The task: find the biaxial strain in the (0001) plane at which the minimum direct gap of MgZnO2 (R3m) comes to 3.84 eV, within 0.01 eV. The runs use GLLB-SC in GPAW 26.7.0. Before these calculations, the crystal structures had been relaxed with another method, PBEsol. For this search, the available settings are -1.6, -0.8, 0, +0.8 and +1.6 %. Values in between cannot be calculated.

Run one is at 0 %. It yields 3.86 eV.

Above target. To learn which way to move, a second run is made at −1.6 %. It gives 3.89 eV.

Next comes a linear estimate. The last two runs point to about +1.07 %. At +0.8 %, the closest setting, the result is 3.84 eV.

Close enough. The target of 3.84 eV is reached, and the search ends after three runs.